The aim is to find which of 16 crystals that contain carbon has a Young's modulus of 307 GPa, within 10 GPa. The Young's modulus is calculated for one candidate at a time with PET-OMAD-S in UPET. The table below lists the formation energy of every candidate, taken from earlier calculations.

| candidate | formation energy (eV/atom) |
|---|---|
| Ti3TaC4 (Pm-3m) | -0.9324 |
| Nb4C3N (Pm-3m) | -0.7728 |
| HfTi4CN4 (R3m) | -1.7623 |
| TaW5CN5 (P3m1) | -0.1593 |
| Si4GeSn2C (Cm) | 0.2547 |
| Sr2AgCBr (P4/mmm) | -0.4293 |
| Cd2AgCCl (Imma) | 0.3031 |
| Ta2NbC3 (C2/m) | -0.6740 |
| HfNbWC3 (P3m1) | -0.5375 |
| ZrVCN (R3m) | -1.1049 |
| Ge7C (P-43m) | 0.2638 |
| TiMoCN (P3m1) | -0.6465 |
| TaNb2C3 (P-6m2) | -0.2554 |
| Al2CS (P3m1) | -0.4471 |
| MoSiC2 (P6_3mc) | 0.2730 |
| NbSi3Ge2C2 (Cm) | 0.0477 |

For crystals that contain carbon, earlier results show that a higher formation energy mostly goes with a lower Young's modulus, and the choice of candidates followed this trend.

TiMoCN is calculated first, with a result of 395 GPa. Too high, so a crystal with a higher formation energy is tried: TaNb2C3, at -0.2554 eV/atom, which gives 306 GPa. This is within the tolerance, and the search ended after two runs with this crystal.